Adjusting the pressure to obtain the required volume per atom in NbN (WC type)

The question addressed here is which pressure gives NbN (WC type) a volume per atom of 10.660 Å³, to within 0.020 Å³. Runs are carried out with r2SCAN in VASP. Calculations can be run only at the following settings: 0, 3, 6, 9 and 12 GPa.

The first run, at 0 GPa, gives 10.861 Å³.

It is known that pressure lowers the volume per atom. With the present value too high, the search therefore moves to 3 GPa, which returns 10.764 Å³.

On a linear estimate from the two most recent runs, the target lies near 6.2 GPa. A run at 6 GPa, the nearest available setting, gives 10.671 Å³.

With this the target of 10.660 Å³ is met to within tolerance, and no further runs are needed.

The following table sets out all of the runs above, in the order in which they were performed.

\begin{tabular}{lr}
\hline
pressure (GPa) & volume per atom (Å³) \\
\hline
0 & 10.861 \\
3 & 10.764 \\
6 & 10.671 \\
\hline
\end{tabular}